To find at which strain along [010] under uniaxial stress the minimum direct gap of Al4SbAsP2 (Pmm2) comes to 0.64 eV, within 0.01 eV, we ran calculations with PBE+D3 in CP2K 2026.2. The available settings are limited to -2, -1, 0, +1 and +2 %, and no runs are possible between or beyond them.

The search begins at 0 %. The result is 0.74 eV. Since the result is too high and the direction is not known from a single run, we try −2 %. This gives 0.79 eV. The last step went the wrong way, so the next run is at +2 %, on the other side. It gives 0.64 eV. The value falls within the tolerance of the target, which completes the search in three runs.